## Choosing the number of layers at which SiS2 (P4_2/nmc) attains a required band gap

This section looks for the number of layers at which the band gap of SiS2 (P4_2/nmc) comes to 2.652 eV (to within 0.007 eV). The calculations use HSE06@PBE in GPAW. All structures had first been relaxed with r2SCAN+D3(BJ), and the calculations were then done on them. A run may be requested at 1, 2, 3 and 4 layers, but not at any other setting.

Starting at 2 layers, we obtain 2.699 eV. This is above the target. With only one result, the direction is not yet known, so a second run at 3 layers is needed. It yields 2.656 eV. Since this is close enough to 2.652 eV, the search ends at this point.